## Search among crystals of four elements for a target mean nearest-neighbour distance

Which of 16 crystals of four elements has a mean nearest-neighbour distance of 2.0216 Å, within 0.0300 Å? To answer this, PBE calculations in VASP 6.6.1 were run for one candidate at a time. The mean atomic mass of each candidate was already known and is listed below.

| candidate | mean atomic mass (u) |
|---|---|
| Ba2Ge2SO5 (Pmm2) | 53.20 |
| ZnGeSnO4 (Pmma) | 45.82 |
| ZrHf2GeO8 (Pmm2) | 54.07 |
| AlNiBN (P4/nmm) | 27.62 |
| ZrSiGe2O8 (P-1) | 32.71 |
| Sr2CaHf2O7 (I4mm) | 57.02 |
| Ti6GaBSb (P-6) | 54.39 |
| LiMgCo12P8 (P-6m2) | 44.83 |
| CdSnSbP (R3m) | 95.96 |
| Al2RuBiO6 (R3) | 46.00 |
| Al4InAs2P3 (R3m) | 46.55 |
| Al3Ga2InN6 (P31m) | 34.94 |
| MgAu2SiS4 (Pmn2_1) | 71.82 |
| Ta2NbCo8Mo (P3m1) | 85.19 |
| Na2TaNbO6 (Cm) | 41.58 |
| InAgPCl (P-6m2) | 72.28 |

The choice of candidates followed a trend seen in earlier results for crystals of four elements: where the mean atomic mass was higher, the mean nearest-neighbour distance was mostly larger as well.

1. The first calculation, for MgAu2SiS4, returned 2.2413 Å.
2. Above target, so the search moved to a lower mean atomic mass: Sr2CaHf2O7 (57.02 u) gave 2.1719 Å.
3. Too high. A lower mean atomic mass was sought, and Al4InAs2P3, at 46.55 u, gave 2.4175 Å.
4. Al4InAs2P3 did not follow the rule of thumb: its result moved away from the target. Factors besides the mean atomic mass played a part, and further candidates were calculated. Since the value exceeded the target, AlNiBN was chosen for its lower mean atomic mass of 27.62 u. Its result was 1.6812 Å.
5. A straight line through the two latest results set the target near a mean atomic mass of 36.37 u, so Al3Ga2InN6, at 34.94 u, was calculated next. It gave 1.9375 Å.
6. A straight line through the last two results put the target at a mean atomic mass of about 37.34 u. Of the remaining candidates, Na2TaNbO6 came nearest (41.58 u) and gave 2.0462 Å.

This was the crystal sought, and the search for 2.0216 Å ended after six runs.